Calculations with LAK in VASP 6.6.1 were used to determine the pressure at which the density of HfTi2SiO8 (Pmmm) reaches 5.80 g/cm³, within 0.01 g/cm³. No settings other than 0, 2.5, 5 and 7.5 GPa were considered in the calculations.

The value obtained in the first run, at 0 GPa, is 5.64 g/cm³. The next run used 2.5 GPa, which gave 5.69 g/cm³. This setting was chosen on the side indicated by physics, since pressure raises the density and the preceding value was too low. The last two runs, joined by a straight line, place the target at about 8.0 GPa. At 7.5 GPa, the nearest setting available, 5.80 g/cm³ is obtained. The target 5.80 g/cm³ is thereby reached within the tolerance, and no further runs were made.